At which biaxial strain in the (0001) plane does the in-plane stress of PdIr (R-3m) come to 12.26 GPa, within 1.00 GPa? Calculations with PBEsol in VASP answer this. Only the settings -2.4, -1.2, +1.2 and +2.4 % are available for this search.

The initial setting is +1.2 %, and the result is 6.53 GPa. So far the result is too low, and more stretching needs more tensile stress. The next run therefore uses +2.4 % and yields 12.06 GPa. This result is close enough to 12.26 GPa, and the search ends after two runs.